I searched 12 crystals that contain titanium for a formation energy of -2.6128 eV/atom within 0.1000 eV/atom. The formation energy of each candidate was computed individually with SevenNet-l3i5 in SevenNet. Earlier calculations provide the following values of the mean nearest-neighbour distance for the candidates.

| candidate | mean nearest-neighbour distance (Å) |
|---|---|
| Zr2HfTiO8 (C2/m) | 2.0364 |
| Ca2TiSnO6 (P4/mmm) | 2.1162 |
| CaTi2PbO6 (Pmm2) | 1.9741 |
| Ti4W3MoSi8 (Pm) | 2.4910 |
| TiMo5N6 (P-3m1) | 2.1593 |
| HfTiO4 (P2/c) | 1.9646 |
| TiVSi2Ge2 (P2) | 2.5334 |
| ScHfTiCuO6 (R3) | 1.9905 |
| HfTi2NbSi8 (Amm2) | 2.5286 |
| Sr3Ti2PbO9 (P4/mmm) | 2.1473 |
| TiTaSi4 (Amm2) | 2.5233 |
| TiPt (CsCl type) | 2.7537 |

Earlier results show a tendency among crystals that contain titanium: a larger mean nearest-neighbour distance mostly goes with a higher formation energy. This served as a guide for the choice. I began with TiVSi2Ge2, which gave -0.3818 eV/atom. To bring the value down, I chose Zr2HfTiO8, whose mean nearest-neighbour distance is smaller at 2.0364 Å. Its result was -3.2638 eV/atom. I estimated the required mean nearest-neighbour distance at about 2.1487 Å with a straight line through the last two points. Sr3Ti2PbO9, at 2.1473 Å, was the closest match left and gave -2.6015 eV/atom. Its value matches the target of -2.6128 eV/atom within the tolerance, so this is the crystal I was looking for.